For H2SeC4N (P2_1/c), we look for the pressure that brings the lattice parameter a to 3.85 Å, allowing a tolerance of 0.01 Å. Each run is a calculation with rVV10 in the unnamed plane-wave code. It is worth stating the constraint explicitly: the only settings available for runs are 0, 0.5, 1 and 1.5 GPa.

The first calculation is done at 0 GPa. It gives 4.04 Å. The value so far is too high. Since pressure usually shortens the lattice parameters, the next setting should lie on the side this indicates, and so we take 0.5 GPa, which gives 3.96 Å. If we draw a straight line through the last two points, it meets the target near 1.19 GPa. We take 1 GPa, the closest setting we have, and obtain 3.91 Å. A linear estimate from the last two runs puts the target at roughly 1.60 GPa. The nearest setting is 1.5 GPa, which gives 3.86 Å. With this the target of 3.85 Å is reached within the tolerance, and the search ends after four runs.